On the biaxial strain in the (10-10) plane needed for a given density in SrRu2O6 (P-31m)

Calculations with GAM in VASP are used to find at which biaxial strain in the (10-10) plane the density of SrRu2O6 (P-31m) comes to 4.989 g/cm³, within 0.009 g/cm³. Runs could be performed at -1.6, -0.8, 0, +0.8 and +1.6 % and at no other settings.

A first calculation at 0 % gives 5.029 g/cm³.
Here the value was too high, and stretching a crystal usually lowers its density. The next setting chosen on that basis was +1.6 %, giving 4.939 g/cm³.
Drawing a straight line through the last two results puts the target near +0.71 %, so the next run is at +0.8 %, the closest setting available. It gives 4.984 g/cm³.
That result is within the tolerance, and no further runs were needed.